Worked example: the strain along [111] under uniaxial stress at which HfC (zinc blende) reaches a given volume per atom

For HfC (zinc blende) we seek the strain along [111] under uniaxial stress that brings its volume per atom to 15.69 Å³, allowing a tolerance of 0.01 Å³. The calculations are run with PBEsol in VASP. The calculations can be carried out only at the following settings: -1.2, 0, +1.2 and +2.4 %.

The opening run is made at +1.2 %, and it returns 15.63 Å³. It is known that stretching a crystal usually gives it more volume. With the present result too low, that points us towards +2.4 %, and the calculation there gives 15.69 Å³. This is within the tolerance, so the search stops here.